We have 15 crystals that contain niobium and want one with a transverse speed of sound of 2.31 km/s, give or take 0.10 km/s. The transverse speed of sound is obtained from SevenNet-l3i5 calculations in SevenNet, for one candidate after another.

For each candidate the mean atomic mass is known in advance, as shown in the following table.

```
candidate	mean atomic mass (u)
NbW3 (Fm-3m)	161.11
TaNb2In (P2/c)	120.40
NbNi2Rh (P4/mmm)	78.30
NbZn3 (Cu3Au type)	72.26
TiNbAl4 (Amm2)	41.45
TiTaNbC3 (I4mm)	59.63
Nb6InSn (P-4m2)	98.87
HfNbCrN3 (P3m1)	60.90
RbNb4O5F (P4/mmm)	50.55
TaNb (Cmmm)	136.93
Nb3Co3Si2Ge (P-6)	64.92
Nb2BC (R-3m)	52.16
Li2NbAsO6 (R-3)	27.77
NbMnInCo (F-43m)	80.40
Nb4TlO5F (P4/mmm)	61.36
```

The choice is guided by what earlier results show for crystals that contain niobium, namely that a higher mean atomic mass mostly comes with a lower transverse speed of sound.

1. The search begins with NbW3, which gives 2.13 km/s.
2. The value is below the target, so we turn to a crystal with a lower mean atomic mass. For TaNb, at 136.93 u, the result is 1.06 km/s.
3. This is a step in the wrong direction: TaNb departs from the target despite the rule of thumb. So the mean atomic mass does not decide everything, and we carry on. To bring the value up, we pick Nb6InSn, whose mean atomic mass of 98.87 u is lower. This yields 2.18 km/s.
4. A straight line through the last two results puts the target at a mean atomic mass of about 94.45 u. Of the candidates left, NbMnInCo comes nearest (80.40 u), and it gives 1.71 km/s.
5. Contrary to the rule of thumb, NbMnInCo takes us further from the target. The mean atomic mass is clearly not the only factor, and the search goes on. To bring the value up, we pick HfNbCrN3, whose mean atomic mass of 60.90 u is lower. This yields 2.32 km/s.

This result is within the tolerance of the target value, so the search stops, having needed five runs.